We ask at which biaxial strain in the (0001) plane the basal-plane Drude plasma energy of Ru (hcp) reaches 8.272 eV, within 0.030 eV, and answer this with r2SCAN calculations in the unnamed code. Calculations are available only at the following settings: 0, +1, +2 and +3 %.

A first calculation at +1 % gives a value of 8.465 eV. As the result is too high and the direction of change is not yet known, a second calculation at 0 % follows, giving 8.644 eV. The last two runs, joined by a straight line, point to roughly +2.1 %. At +2 %, the closest setting available, the value is 8.256 eV. The value falls within the tolerance, and the search stops here, having used three runs.